Adjusting strain along [0001] under uniaxial stress to reach a target mean nearest-neighbour distance for SiC (R3m)

Using PET-OMat-S in UPET, I search for the strain along [0001] under uniaxial stress that gives SiC (R3m) a mean nearest-neighbour distance of 1.8958 Å, with a tolerance of 0.0005 Å. Calculations can be run at -0.75, 0, +0.75 and +1.5 %, but not at values in between or beyond these.

At 0 %, the first calculation yields 1.8945 Å. So far the result has been too low. Stretching a crystal usually moves its atoms apart, which is why I chose +1.5 % for the next run. The result was 1.8978 Å. A straight line through the last two runs reaches the target at about +0.59 %. The nearest available setting is +0.75 %, which gives 1.8961 Å. With that, the target is met and no further runs are needed.

For reference, here are all the runs from this workflow in the order in which they were carried out.

```
strain (%)  mean nearest-neighbour distance (Å)
0                                        1.8945
1.5                                      1.8978
0.75                                     1.8961
```